To locate the strain along [110] under uniaxial stress at which Zn2CuAg (P4/mmm) attains a Fermi velocity of 11.93 ×10⁵ m/s within 0.03 ×10⁵ m/s, we performed WC calculations in FLEUR at several settings. Before these calculations, the crystal structures had been relaxed with PBE. Only the settings 0, +1.5, +3 and +4.5 % are admissible in the runs, which means that the search proceeds over these values alone.

The search opens with a run at +4.5 %, which gives 12.61 ×10⁵ m/s.
With the first run placed at the outermost setting and its result above the target, every remaining candidate lies on one side. The next step is +1.5 %, and it gives 12.20 ×10⁵ m/s.
Drawing a straight line through the two most recent results, we estimate that the target is reached near -0.5 %. We therefore run at 0 %, the closest available setting, and obtain 11.93 ×10⁵ m/s.
The result therefore agrees with the target of 11.93 ×10⁵ m/s within the tolerance, and no further runs are needed.